Which biaxial strain in the (0001) plane gives InAg2Sn (P3m1) a strain normal to the plane of -0.94 %, to within 0.20 %? This is determined by calculations with PBEsol in the unnamed code. Calculations are limited to -2, -1, +1 and +2 %.

A first calculation at -1 % yields 0.95 %. Because a crystal that is stretched in a plane usually gets thinner across it, a value that is too high calls for a move toward +1 %. That run gives -0.86 %. This is within the tolerance, and the search ends after two runs.